### The pressure at which TaS2 (P6_3/mmc) reaches the wanted lattice parameter c

Our aim was to tune the pressure until the lattice parameter c of TaS2 (P6_3/mmc) came within 0.0300 Å of 11.3785 Å. All runs were done in the unnamed code with PBE+D3(BJ). Our choice was restricted to the settings we could actually run, which were 0, 1.5, 3 and 6 GPa.

The run at 0 GPa comes out at 12.0407 Å. So far the value is too high. We know that pressure usually shortens the lattice parameters, so the next step was 1.5 GPa, which gave 11.8112 Å.

A straight line through the last two runs reaches the target at about 4.3 GPa. The nearest setting we can use is 3 GPa, and it gives 11.6269 Å. Drawing a straight line through the last two results puts the target near 5.0 GPa, so we ran the closest available setting, 6 GPa, and got 11.3822 Å. This meets the target of 11.3785 Å within the tolerance, which ends the search.